**Setting the density of states near the Fermi level of AlRh (CsCl type) by means of thickness of a film with (110) faces**

The task is to find the thickness of a film with (110) faces at which the density of states near the Fermi level of AlRh (CsCl type) reaches 0.607 states/eV per atom, within 0.010 states/eV per atom. Calculations with PBE in VASP answer this. Calculations are available only at 4.2, 6.4, 8.5 and 10.6 Å.

At 8.5 Å, the first run gives 0.427 states/eV per atom. This value is too low. One run does not show which way to go. A second run is therefore made at 4.2 Å. It gives 0.610 states/eV per atom. This value is close enough to the target. The search is complete.